# Search for a given band gap in crystals of three elements

One candidate at a time, HSE06 runs in VASP look for a crystal among 11 crystals of three elements with a band gap of 0.9 eV, within 0.1 eV. Before these calculations, the crystal structures had been relaxed with LDA.

Known mean atomic mass of the candidates:

| candidate | structure | mean atomic mass (u) |
|---|---|---|
| LaYO3 | P3m1 | 55 |
| Rb2PdC2 | P-3m1 | 60 |
| Ta3NbO10 | Pm | 57 |
| Ge2Sb2Se5 | Cm | 87 |
| HgZnTe2 | R3m | 130 |
| Al2BiSb | R3m | 96 |
| SrTiO3 | P4mm | 37 |
| GaInAs2 | P-4m2 | 84 |
| Al2CS | P3m1 | 25 |
| Sc2CdS4 | Aem2 | 47 |
| PbTiO3 | I4/mcm | 61 |

For crystals of three elements, earlier results suggest that the band gap is mostly smaller where the mean atomic mass is higher, so the choice follows the mean atomic mass.

First candidate: Al2CS, with a band gap of 2.5 eV. This is too high. The next candidate should have a higher mean atomic mass. Ta3NbO10, at 57 u, gives 4.4 eV. Moving away from the target, Ta3NbO10 shows that mean atomic mass is not the only factor. The search goes on. To come down, the next choice is HgZnTe2, whose mean atomic mass of 130 u is higher. It gives 0.9 eV. With this result the search has found its crystal, after three runs.